Finding the biaxial strain in the (100) plane that gives GeO2 (rutile) a desired density

Here the question is at which biaxial strain in the (100) plane the density of GeO2 (rutile) comes to 6.013 g/cm³ (within 0.010 g/cm³). Calculations with PET-OMat-S in UPET provide the answer. Runs are available at -3.6, -2.4, -1.2 and 0 % and at no other settings.

A first run at 0 % returns 5.934 g/cm³.

The value so far is too low. Since stretching a crystal usually lowers its density, the next run moved to -1.2 %, which gave 6.006 g/cm³.

The result falls within the tolerance, so this setting is the one we keep.